### CdS (zinc blende): matching a target band gap by adjusting the pressure

We want to find the pressure that brings the band gap of CdS (zinc blende) to 1.866 eV, give or take 0.010 eV, using HSE06 in PySCF 2.15.1. The crystal structures were relaxed beforehand with PBEsol. Runs can be done at 0, 2, 4 and 6 GPa, but not at any setting in between or beyond.

Our starting point is 2 GPa, which gives 1.935 eV. The value is above the target, but one run alone cannot tell us which way to move. A second run at 0 GPa gives 1.860 eV. That meets the target of 1.866 eV. The search is complete after two runs. If we interpolate between the runs, the value of exactly 1.866 eV falls at about 0.16 GPa.